Matching a required maximum atomic spin moment within films with (11-20) faces

Using PBEsol in VASP, we calculate the maximum atomic spin moment of 11 films with (11-20) faces in sequence until one reaches 0.960 μB within 0.100 μB. Below, each candidate is given with its mean nearest-neighbour distance from prior calculations.

```
candidate          crystal structure   film  mean nearest-neighbour distance (Å)
KGdS2(11-20)                    R-3m  4.0 Å                               2.7201
CoAg(11-20)                     R-3m  5.3 Å                               2.4285
CoPd(11-20)                     R-3m  7.9 Å                               2.4739
FeNi(11-20)                  WC type  4.9 Å                               2.3938
CoPt(11-20)                     R-3m  9.3 Å                               2.5162
AlCo(11-20)                  WC type  6.8 Å                               2.3765
NaPrS2(11-20)                   R-3m  6.1 Å                               2.7327
CoRu(11-20)                     R-3m  6.5 Å                               2.4497
Cr2SbTe(11-20)                 P-6m2  6.0 Å                               2.6508
CoNiPt2Si2(11-20)                R3m  5.7 Å                               2.2864
MnZnTe2(11-20)                   R3m  6.5 Å                               2.6102
```

The choice of the next candidate follows a trend seen in earlier results for films with (11-20) faces: a larger mean nearest-neighbour distance mostly accompanies a larger maximum atomic spin moment.

We start with CoRu(11-20), which gives 1.511 μB. The result exceeds the target. We turn to FeNi(11-20), whose mean nearest-neighbour distance is smaller at 2.3938 Å, and obtain 2.932 μB. The rule of thumb fails for FeNi(11-20), whose result moved away from the target. The mean nearest-neighbour distance alone does not decide the outcome. Since the value lies above the target, we choose CoNiPt2Si2(11-20), a crystal with a smaller mean nearest-neighbour distance (2.2864 Å). It returns 1.022 μB. This is the crystal sought, and the search ends after three runs.